The question is which of 10 crystals that contain chlorine has a band gap of 3.50 eV, within 0.20 eV. I calculated the band gap for one candidate at a time, with LDA in Elk. Before these calculations, the structures were relaxed with r2SCAN+D3(BJ). The candidates and their known mean atomic mass:

| candidate | structure | mean atomic mass (u) |
|---|---|---|
| LiCl | zinc blende | 21.20 |
| LaCl | R-3m | 87.18 |
| HfCl4 | P2/c | 64.06 |
| Hg3Bi2S2Cl8 | C2/m | 91.16 |
| TiBr2Cl2 | C2 | 55.71 |
| YCl | wurtzite | 62.18 |
| SnCl4 | P-43m | 52.10 |
| LiCl | rock salt | 21.20 |
| ScCl3 | R-3 | 37.83 |
| YCl | CsCl type | 62.18 |

Earlier results for crystals that contain chlorine show that those with a higher mean atomic mass mostly have a smaller band gap. I used that to choose among the candidates.

I started with SnCl4, which gives 2.64 eV. Too low, so I picked ScCl3, whose mean atomic mass is lower at 37.83 u. Its result is 3.48 eV. This is the one. The search among the crystals stops here.